## Selection of crystals that contain silver by mean nearest-neighbour distance

Among 11 crystals that contain silver, a crystal with a mean nearest-neighbour distance of 2.88 Å within 0.03 Å is sought. The mean nearest-neighbour distance is obtained for one candidate after another from PBEsol calculations in the unnamed code.

The mean atomic masses of the candidates are known beforehand and are tabulated below.

| candidate | structure | mean atomic mass (u) |
|---|---|---|
| Cs2AgAuO2 | Fmmm | 100 |
| TaAgO3 | cubic perovskite | 67 |
| Nb3Co6AgW3 | Cm | 99 |
| Ti2AlAg | P3m1 | 58 |
| AgAuSn8 | C222 | 125 |
| Ag8Sn | I4/mmm | 109 |
| NaAl3Ag2O6 | C2/m | 35 |
| Y2AgAuSb4 | P-4m2 | 121 |
| Ni2AgSi | Heusler | 63 |
| TaAg3Pt | Cm | 140 |
| AlGaAg2S4 | P3m1 | 55 |

Earlier results for crystals that contain silver show that those with a higher mean atomic mass mostly have a larger mean nearest-neighbour distance. This guides the choice of the next candidate. A first calculation, for AlGaAg2S4, gives 2.41 Å. The result lies below the target, so Ag8Sn is taken next because of its higher mean atomic mass of 109 u. It gives 2.86 Å. This is the crystal that was sought, and the search ends.